**Matching a substitution energy specification within point defects in crystals that contain zirconium**

Question: which of 12 point defects in crystals that contain zirconium has a substitution energy of 8.9 eV, within 0.2 eV? The substitution energy is calculated for one candidate at a time with HSE06 in the unnamed plane-wave code.

From earlier calculations, the distance to the site's neighbours of each candidate is:

```
candidate  crystal structure                      defect  mean distance to neighbours (Å)
Zr5Si3              P6_3/mcm  Sn-doped, cell of 32 atoms                            2.994
Zr5C3N2                 R-3m  Nb-doped, cell of 30 atoms                            2.270
Zr2InN              P6_3/mmc   C-doped, cell of 32 atoms                            2.270
ZrTe                 WC type  Ti-doped, cell of 36 atoms                            2.851
BaZrO3                I4/mcm   V-doped, cell of 40 atoms                            1.984
Zr4O                     R-3  Cl-doped, cell of 30 atoms                            2.449
YZrN2                   R-3m  Ti-doped, cell of 28 atoms                            2.240
ZrSiO4              I4_1/amd   C-doped, cell of 36 atoms                            1.781
ZrHfSn                 P-62m  Nb-doped, cell of 27 atoms                            2.808
Sc9ZrIn2              P4/mmm   Y-doped, cell of 24 atoms                            3.261
Zr3InN2             P6_3/mmc   O-doped, cell of 36 atoms                            2.334
ScZrAgSe4               Imma  Lu-doped, cell of 28 atoms                            2.806
```

Earlier results for point defects in crystals that contain zirconium show that those with a larger distance to the site's neighbours mostly have a lower substitution energy. This guides the choice of candidates. A first calculation for O-doped Zr3InN2 returns -1.4 eV. The value is below target. A smaller distance to the site's neighbours should help, so V-doped BaZrO3 (distance to the site's neighbours 1.984 Å) was run next and gives 3.1 eV. Too low. Moving to a smaller distance to the site's neighbours, the next candidate is C-doped ZrSiO4 (1.781 Å), which gives 8.9 eV. That matches the target of 8.9 eV, and the search ends after three runs.